This search looks among 13 crystals that contain bromine for one with a bulk modulus of 30 GPa, within 1 GPa. Candidates are calculated one by one with PET-OMAD-S in UPET. Earlier calculations give the mean nearest-neighbour distance of each candidate. The table lists these values.

```
candidate            mean nearest-neighbour distance (Å)
KInBr2 (P-3m1)                                     3.267
Ca6Sb3Br2Cl (P31m)                                 2.924
Cs2BrCl (R-3m)                                     3.492
Rb2IBrO6 (R3m)                                     2.027
Mg2Cd2P2BrCl (C2)                                  2.455
AgBr (rock salt)                                   2.838
MgZr2BrN3 (P4/mmm)                                 2.242
Sr2CuCBr (P4/mmm)                                  2.501
Cs2Ag2Br3Cl3 (Fmm2)                                2.708
Sr2BrN (R-3m)                                      2.758
CsGeBr3 (R3m)                                      2.850
Sr2LiCBr (P4/mmm)                                  2.584
Zn2CdHgP2BrCl (Cm)                                 2.404
```

Among crystals that contain bromine, a larger mean nearest-neighbour distance mostly goes with a lower bulk modulus. This follows from earlier results and guides the search. First, Sr2CuCBr is calculated. The result is 51 GPa. Since the value is too high, we move to a larger mean nearest-neighbour distance. The candidate is Sr2BrN (2.758 Å), which gives 48 GPa. The value exceeds the target. Ca6Sb3Br2Cl, whose mean nearest-neighbour distance is larger at 2.924 Å, is calculated next. It gives 30 GPa. This crystal meets the target. The search took three runs.